**Selecting from crystals that contain oxygen by band gap**

Target band gap 2.139 eV, tolerance 0.100 eV, among 11 crystals that contain oxygen. Calculations one candidate at a time, rSCAN in GPAW. All structures had been relaxed with HSE06 prior to the calculations.

The mean atomic mass is already known for each candidate:

| candidate | structure | mean atomic mass (u) |
|---|---|---|
| CaNbNO2 | P4mm | 35.80 |
| GeO2 | rutile | 34.88 |
| LaYV2O8 | I-4 | 38.14 |
| CsNbO3 | P4mm | 54.76 |
| SrGe2PbO6 | Fm-3m | 53.61 |
| YAsO3 | R3m | 42.36 |
| ZrO2 | P4_2/nmc | 41.07 |
| SrNbNO2 | P4mm | 45.31 |
| GaAsO3 | R3m | 38.53 |
| BaNbNO2 | P4mm | 55.25 |
| SiO2 | P6_3/mmc | 20.03 |

The choice of candidate relies on earlier results for crystals that contain oxygen, in which a higher mean atomic mass mostly came with a smaller band gap. First candidate: GaAsO3, with a band gap of 3.149 eV. A higher mean atomic mass should lower the result. Candidate SrNbNO2 (45.31 u) gives 2.148 eV. This crystal is the one sought. Search complete.